The aim is to find the biaxial strain in the (001) plane at which the density of Ga3AsP2 (Cc) reaches 4.59 g/cm³, within 0.01 g/cm³. Calculations with PBEsol in VASP are used to answer this. Runs can be performed at -3, -2, -1 and 0 %, and at no settings in between.

We start at -2 %, where the calculation yields 4.73 g/cm³.

At this point the result is too high. It is known that stretching a crystal usually lowers its density. This points the search toward 0 %, where the value is 4.58 g/cm³. This is within the tolerance of the target, so the search ends here.